To find the number of layers that gives HfSe2 (CdI2 type) an electron affinity of 5.31 eV (within 0.01 eV), I ran Quantum ESPRESSO 7.5 with LDA at several settings. Before these runs, the structures were relaxed with a different method, PBE+D3(BJ). The calculations can only be done at 1, 2, 3 and 4 layers, so those are the values to pick from.

First I tried 4 layers. The result was 5.37 eV. The value from the first run was too high, and that run already used an extreme setting. So the search can only go one way. 2 layers comes next and gives 5.31 eV. This lies within the tolerance of the target. The search took two runs.